# A crystal with a chosen band gap among crystals that contain nitrogen

Which of 10 crystals that contain nitrogen has a band gap of 0.976 eV, within 0.100 eV? The band gap is calculated for one candidate at a time with rVV10 in the unnamed code. Known from earlier work, the mean nearest-neighbour distance of each candidate is shown below.

```
candidate    structure  mean nearest-neighbour distance (Å)
AlN               Fmm2                                1.816
GaB3As2N2         Pmm2                                1.644
Au2Bi2PNCl2        R3m                                2.509
AlGaB2N4          Pmm2                                1.547
AlB5Sb2N4         P3m1                                1.866
WBrN             P-6m2                                2.395
GaB3Sb2N2         Pmm2                                1.709
GaB3P2N2          Pmm2                                1.621
AlB5N6           P-6m2                                1.531
B2SbN            P-6m2                                1.945
```

For crystals that contain nitrogen, previous calculations show a trend: as the mean nearest-neighbour distance rises, the band gap mostly falls. A larger mean nearest-neighbour distance therefore suggests a smaller band gap.

The calculation for GaB3P2N2, the first candidate, gives 0.566 eV.

The result is below the target. We turn to AlB5N6, whose mean nearest-neighbour distance is smaller at 1.531 Å, and obtain 3.143 eV.

To lower the result, we choose AlGaB2N4, whose mean nearest-neighbour distance of 1.547 Å is larger. The calculation gives 2.393 eV.

No crystal meeting the condition was found in three runs. Taken together with the guiding rule, the results narrow the wanted mean nearest-neighbour distance to the interval between 1.547 Å and 1.621 Å. The untried candidates all lie outside it, so the search ends. The closest value obtained was 0.566 eV, for GaB3P2N2.